## Screening crystals of space group P-6m2 for a chosen mean nearest-neighbour distance

Which of these 12 crystals of space group P-6m2 has a mean nearest-neighbour distance of 2.79 Å? We accept anything within 0.03 Å and check candidates one by one with PBE calculations in VASP 6.6.1. For every candidate we already know the mean atomic mass, listed below.

<table>
<tr><th>candidate</th><th>mean atomic mass (u)</th></tr>
<tr><td>Y2Se2S</td><td>73.6</td></tr>
<tr><td>YAlN2</td><td>36.0</td></tr>
<tr><td>NaYMn2O6</td><td>31.8</td></tr>
<tr><td>AlInFe2Cu2</td><td>63.4</td></tr>
<tr><td>CuScO2</td><td>35.1</td></tr>
<tr><td>Sc2Se2S</td><td>56.0</td></tr>
<tr><td>In3Pd8Bi</td><td>117.1</td></tr>
<tr><td>Al2Ni7Ge2</td><td>55.5</td></tr>
<tr><td>Ba3Se2S</td><td>100.3</td></tr>
<tr><td>Ti7Nb2</td><td>57.9</td></tr>
<tr><td>InCo4P</td><td>63.6</td></tr>
<tr><td>PdPtSnBi</td><td>157.3</td></tr>
</table>

Among crystals of space group P-6m2, earlier results show that a higher mean atomic mass mostly comes with a larger mean nearest-neighbour distance. This guides which candidate we try next. We begin with Ba3Se2S. The calculation gives 3.29 Å. Too high. Al2Ni7Ge2, whose mean atomic mass is 55.5 u, is lower in mean atomic mass and gives 2.38 Å. Linearly, the last two results point to a mean atomic mass near 75.7 u. The closest candidate still open is Y2Se2S at 73.6 u, which gives 2.77 Å. This is the one, so we stop the search here.